### Finding the strain along [001] under uniaxial stress that brings Ta3Si (P4_2/n) to a chosen density

To find where the density of Ta3Si (P4_2/n) comes to 14.296 g/cm³, within 0.009 g/cm³, we vary the strain along [001] under uniaxial stress and calculate each setting with PBEsol in the unnamed code. We can compute the crystal only at -1.6, -0.8, 0, +0.8 and +1.6 %.

Starting at 0 %, we get 14.337 g/cm³. The value so far is too high. Since stretching a crystal usually lowers its density, the next run moves to +1.6 %, which gives 14.242 g/cm³. A linear estimate from the last two results points to about +0.69 %. We run the closest setting, +0.8 %, and get 14.293 g/cm³. That meets the target of 14.296 g/cm³ within the tolerance, so no further runs are needed.